Out of 13 crystals of space group Imma, which has a band gap of 0.448 eV, within 0.100 eV? I computed candidates one after another with r2SCAN in GPAW. Each candidate's formation energy, from earlier calculations:

| candidate | formation energy (eV/atom) |
|---|---|
| ZrSnS4 | -1.11 |
| BaPdS2 | -1.23 |
| GaInAs2 | -0.08 |
| ZrVW | -0.08 |
| WSnTe4 | -0.03 |
| ZrNbW | -0.04 |
| CrCu2O4 | -1.26 |
| La2HfTiO7 | -3.70 |
| ZrTaW | -0.07 |
| AlInCdO4 | -2.14 |
| PdPbS2 | -0.51 |
| ZnAlInO4 | -2.24 |
| Li2BrCl | -1.94 |

For crystals of space group Imma, previous calculations show formation energy and band gap mostly moving in opposite directions: a higher formation energy, a smaller band gap. The choice follows from that.

I started with WSnTe4. Its band gap comes out as 0.000 eV. As the value fell short of the target, PdPbS2, whose formation energy is lower at -0.51 eV/atom, was calculated next and gave 0.399 eV. It matches 0.448 eV, which ends the search after two runs.